This section determines the biaxial strain in the (0001) plane for which the in-plane stress of Ga8Se5S3 (P3m1) is -1.33 GPa within 0.10 GPa. All runs use r2SCAN+D3(BJ) in the unnamed plane-wave code. Runs are available at -1, -0.5, +0.5 and +1 % and at no intermediate or further settings.

The first run, at +1 %, gives 1.29 GPa.

So far the result is too high. From physics, more stretching needs more tensile stress. Accordingly, -0.5 % was run next, and it gave -0.68 GPa.

A linear estimate based on the last two runs gives -0.99 %. This is rounded to the nearest available setting, -1 %, which gives -1.39 GPa.

The target is reached at -1 %, where the value is -1.39 GPa.

For reference, the runs described above are collected in the table below in the order in which they were made.

```
strain (%),in-plane stress (GPa)
1,1.29
-0.5,-0.68
-1,-1.39
```